Searching crystals of space group P4/mmm for a target formation energy

Goal: find which of 11 crystals of space group P4/mmm comes to a formation energy of −1.3220 eV/atom, within 0.1000 eV/atom. I ran PBEsol in Quantum ESPRESSO, one candidate after another.

The mean nearest-neighbour distance of each candidate is already known from earlier calculations, and I list it in the table below.

| candidate | mean nearest-neighbour distance (Å) |
|---|---|
| Sr2TiVO6 | 2.076 |
| La6InCdC2 | 2.794 |
| NbWC2 | 2.191 |
| NiPt2Os | 2.673 |
| ZnGeTe2 | 2.879 |
| Mn3NiP | 2.243 |
| Sr2ZrTiSe6 | 2.697 |
| Sc2AlGaN4 | 2.134 |
| Sr2TiMnO6 | 2.056 |
| RbLaHf2O6 | 2.204 |
| Sn2SeS | 2.923 |

The choice follows a trend seen earlier among crystals of space group P4/mmm, where a larger mean nearest-neighbour distance mostly goes with a higher formation energy.

The first candidate is Sn2SeS, and its formation energy comes out as −0.4436 eV/atom.

Since the result is above the target, I picked NiPt2Os, with a smaller mean nearest-neighbour distance of 2.673 Å. Its result is 0.1728 eV/atom.

NiPt2Os did not follow the rule of thumb and moved away from the target, so mean nearest-neighbour distance alone does not decide it. The search goes on. Since the result is above the target, I picked Mn3NiP, with a smaller mean nearest-neighbour distance of 2.243 Å. Its result is 0.3670 eV/atom.

The result for Mn3NiP moved away from the target, against the rule of thumb, so mean nearest-neighbour distance is not all that counts. I continued the search. To bring the value down I chose Sr2TiMnO6, with a smaller mean nearest-neighbour distance (2.056 Å). It gives −2.8228 eV/atom.

Drawing a straight line through the last two results points to a mean nearest-neighbour distance near 2.144 Å. I ran Sc2AlGaN4, with 2.134 Å, and got −1.3284 eV/atom.

That is close enough to −1.3220 eV/atom, so the search ends with this crystal.